At which biaxial strain in the (001) plane does the density of BaClF (P4/nmm) reach 4.438 g/cm³? A deviation of 0.004 g/cm³ is allowed. The runs use MACE-MPA-0+D3(BJ) in MACE. The settings at which a calculation may be performed are restricted to 0, +0.75, +1.5 and +2.25 %.

Start at +2.25 %. The result is 4.408 g/cm³. So far the result was too low. It is known that stretching a crystal usually lowers its density. That pointed to +1.5 % as the next setting. The run gave 4.436 g/cm³. The target is met within the tolerance. That ends the search after two runs.